The question is this. At what pressure does the lattice parameter a of HfAu2 (I4/mmm) reach 3.463 Å, within 0.004 Å? We answer it with WC calculations in SIESTA. We can only run the calculations at 0, 3, 6 and 9 GPa.

To begin, we take 0 GPa. This yields 3.512 Å. The current value is too high. It is known that pressure usually shortens the lattice parameters. This points towards 6 GPa, which gives 3.474 Å. A straight line through the last two runs reaches the target at about 7.7 GPa. The nearest setting available is 9 GPa. It gives 3.456 Å. Settings 6 GPa and 9 GPa sit next to each other. Their results lie either side of 3.463 Å. Neither falls within the tolerance. The best available is 9 GPa, at 3.456 Å. Drawing a line between the two results gives about 7.8 GPa.